Which share of Se replaced by Te gives CdHgSeS (P3m1) a mean nearest-neighbour distance of 2.5969 Å, within 0.0030 Å? This is found by calculation, with r2SCAN in the unnamed plane-wave code. The choice is restricted to 0, 33.3, 66.7 and 100 %.

The search begins at 100 %, which gives 2.6360 Å. Since the first run sat at the edge of the available settings and its value was too high, the remaining settings all lie on one side. Of these, 33.3 % is tried next and gives 2.6059 Å.

The last two runs, joined by a straight line, point to about 13 %. The run is made at 0 %, the nearest setting, and gives 2.5897 Å. The search ends without a match. 0 % and 33.3 % are neighbours among the available settings, and their results bracket 2.5969 Å, yet both fall outside the tolerance. The closer one is 0 %, with 2.5897 Å. Linear interpolation puts the target at about 15 %.